Question: what biaxial strain in the (0001) plane gives SiC (P3m1) a minimum direct gap of 4.067 eV, within 0.010 eV? The runs below use GLLB-SC as implemented in GPAW. The geometries come from an earlier relaxation with PBEsol. Runs are available at -3.6, -2.4, -1.2 and 0 % and at no other settings.

Run one, at 0 %: 4.168 eV. My first run used the setting at one end of the range, and its result came out too high. That leaves only settings on one side, so I ran -2.4 % next, which gives 4.062 eV. It matches the target of 4.067 eV within the tolerance. Search complete.